We search 9 crystals that contain zinc for a band gap of 0.67 eV. The tolerance is 0.07 eV. Candidates are calculated one at a time with AM05 in VASP. These calculations use structures that were relaxed with PBE.

Each candidate's mean atomic mass is known in advance, as follows:

| candidate | mean atomic mass (u) |
|---|---|
| MgZnSiGeO6 (R3) | 29 |
| Mn6Zn2BN (P4/mmm) | 49 |
| ZnRhIrGe (F-43m) | 108 |
| ZnGeN2 (Pna2_1) | 42 |
| ZnCd3Se3S (Pm) | 84 |
| La2ZnNiSb4 (P-4m2) | 111 |
| Zn4SeS3 (P3m1) | 55 |
| MgZnSe2 (P4/mmm) | 62 |
| Mg2ZnCd3O6 (C2/m) | 46 |

Earlier results for crystals that contain zinc show a trend. Those with a higher mean atomic mass mostly have a smaller band gap. We use this to guide the choice. First candidate: MgZnSiGeO6, with a band gap of 3.40 eV. The last result is too high. So the next candidate has a higher mean atomic mass: ZnRhIrGe, at 108 u. It gives 0.00 eV. Linear estimate from the last two results: mean atomic mass about 92 u. Closest remaining candidate ZnCd3Se3S (84 u) gives 0.65 eV. That crystal meets the target of 0.67 eV. The search ends after three runs.